For NiGe (Pnma), the question was at which biaxial strain in the (001) plane its mean nearest-neighbour distance would equal 2.3446 Å, to within 0.0010 Å. Runs with PBEsol in VASP were made to answer it. Runs could be performed only at 0, +1, +2 and +3 %.

A first run was made at 0 % and gave 2.3237 Å. The result up to this point had been too low. As stretching a crystal usually moves its atoms apart, +2 % lay on the side that should correct this, and it gave 2.3374 Å. Drawing a straight line through the last two results placed the target near +3.1 %. The closest setting available was +3 %, and it gave 2.3443 Å. Since this fell within the tolerance, the search stopped after three runs.